## Searching crystals of space group P4/mmm for a target linear thermal expansion coefficient at 300 K

The aim is to find, among 14 crystals of space group P4/mmm, a crystal whose linear thermal expansion coefficient at 300 K is 4.13 ×10⁻⁶/K within 1.00 ×10⁻⁶/K. Each candidate is calculated in turn with PBEsol in Quantum ESPRESSO 7.5.

Each candidate's Debye temperature is known from earlier calculations and appears in the following table.

```json
[
  {"candidate": "Sc2SbP", "elastic Debye temperature (K)": 380.94},
  {"candidate": "ZrHfC2", "elastic Debye temperature (K)": 610.49},
  {"candidate": "CaPbSe2", "elastic Debye temperature (K)": 241.80},
  {"candidate": "K2HCl", "elastic Debye temperature (K)": 269.24},
  {"candidate": "Hf2CN", "elastic Debye temperature (K)": 566.57},
  {"candidate": "K2PtCl4", "elastic Debye temperature (K)": 169.61},
  {"candidate": "La2SbP", "elastic Debye temperature (K)": 267.16},
  {"candidate": "AlCuRh2", "elastic Debye temperature (K)": 433.48},
  {"candidate": "ZrHfGe2", "elastic Debye temperature (K)": 297.90},
  {"candidate": "TiNbH4", "elastic Debye temperature (K)": 555.90},
  {"candidate": "MgZnO2", "elastic Debye temperature (K)": 665.00},
  {"candidate": "CsRbCl2", "elastic Debye temperature (K)": 150.62},
  {"candidate": "PtWMo2", "elastic Debye temperature (K)": 389.84},
  {"candidate": "Y2SbP", "elastic Debye temperature (K)": 332.02}
]
```

For crystals of space group P4/mmm, earlier results show that the linear thermal expansion coefficient at 300 K is mostly smaller when the Debye temperature is higher, so the next candidate is chosen with that in mind.

The first calculation, for AlCuRh2, gives 9.11 ×10⁻⁶/K. The result is too high. Next is TiNbH4, whose Debye temperature is higher at 555.90 K, and it gives 4.53 ×10⁻⁶/K. It is therefore the crystal that was sought, and no further candidates need checking.